Selecting a crystal from crystals of four elements by its shear modulus

Which of 10 crystals of four elements has a shear modulus of 20 GPa, within 3 GPa? To answer this, the shear modulus was calculated one candidate at a time using MACE-MPA-0 in MACE 0.3.16.

Earlier calculations provide the volume per atom of all the candidates, and these values are collected in the following table.

```
candidate          volume per atom (Å³)
Li2Mg4CoAu (R-3m)                16.921
MnFeNiPt (Pmm2)                  13.188
Zn6TeSe4S (P3m1)                 24.125
AlGa2InO6 (P-3m1)                11.024
Al4Sb2AsP (R3m)                  25.517
Ir3RuSi3Ge (R3)                  13.446
ZrHf4Ti3O4 (Cm)                  14.352
PdPt3TeSe3 (Pm)                  23.419
Ba2HfTiO6 (Fm-3m)                13.960
Ta2AlRhO8 (Imm2)                 11.114
```

Previous results for crystals of four elements reveal a tendency for a larger volume per atom to accompany a lower shear modulus, and the candidates were chosen with this in mind. The first calculation was done for ZrHf4Ti3O4, and the result is 68 GPa. The value is above the target, so the search moves to a candidate with a larger volume per atom. This is PdPt3TeSe3, whose volume per atom is 23.419 Å³, and it gives 19 GPa. This value is sufficiently close to the target, so this crystal is the one the search was aiming for.